Which of 11 crystals that contain silicon has a bulk modulus of 90.15 GPa, within 6.00 GPa? The bulk modulus is calculated for one candidate at a time with r2SCAN in VASP. The table lists the volume per atom of every candidate, taken from earlier calculations.

| candidate | structure | volume per atom (Å³) |
|---|---|---|
| Ca6SiGeN2 | Fm-3m | 22.1 |
| MnNi2Si | Heusler | 11.4 |
| NbSi | Cmcm | 15.3 |
| AlSiCN | P3m1 | 10.4 |
| SiSn2N4 | spinel | 11.4 |
| Si5Ge | P3m1 | 20.5 |
| Ga4SiGeSe2 | I-4 | 23.4 |
| PtSi | wurtzite | 19.3 |
| Ni3IrSi8 | Pm-3m | 13.5 |
| Si3Sn | P-4m2 | 23.5 |
| SiGe | P-3m1 | 21.3 |

For crystals that contain silicon, previous calculations show a trend: as the volume per atom rises, the bulk modulus mostly falls. A larger volume per atom therefore suggests a lower bulk modulus.

We begin with NbSi. Its bulk modulus comes out as 196.51 GPa.

The result is above the target. We turn to Si3Sn, whose volume per atom is larger at 23.5 Å³, and obtain 78.73 GPa.

Based on a straight line through the last two values, the target lies at a volume per atom of approximately 22.7 Å³. The closest candidate not yet calculated is Ca6SiGeN2, at 22.1 Å³, and its result is 61.40 GPa.

Contrary to the expectation from its volume per atom, Ca6SiGeN2 is further from the target. We continue with this in mind. To raise the result, we choose PtSi, whose volume per atom of 19.3 Å³ is smaller. The calculation gives 115.82 GPa.

The last two results, joined by a straight line, reach the target at a volume per atom of about 20.6 Å³. Next comes Si5Ge, the closest left at 20.5 Å³, which gives 93.84 GPa.

Its value matches the target of 90.15 GPa within the tolerance, so this is the crystal the search looked for.